Task: find the biaxial strain in the (10-10) plane that brings the density of ZrB2 (P6/mmm) to 6.082 g/cm³. The result may deviate by 0.010 g/cm³. We compute with MACE-MPA-0 in MACE. Only the following settings can be computed: -1, -0.5, 0, +0.5 and +1 %.

A run at 0 % comes first. It returns 5.982 g/cm³. The value so far is too low. We know that stretching a crystal usually lowers its density. The next setting is therefore -1 %. It gives 6.078 g/cm³. That lies within the tolerance. The search took two runs.